This part looks for the pressure that gives In2Ge2O7 (Fd-3m) a band gap of 3.812 eV, within 0.010 eV. All runs use PBE0@PBE in GPAW. Before these calculations, all structures were relaxed with PBEsol. We can only run the calculation at 0, 1.5, 3 and 4.5 GPa.

At 4.5 GPa, the first run gives 3.961 eV. A first run at the outermost setting gave a value that was too high. The only way to go from there is toward the other end, so we tried 3 GPa next and got 3.889 eV. The linear estimate from the last two runs is about 1.4 GPa. The nearest setting we can use is 1.5 GPa, and it gives 3.816 eV. This is close enough to the target of 3.812 eV, and the search ends after three runs.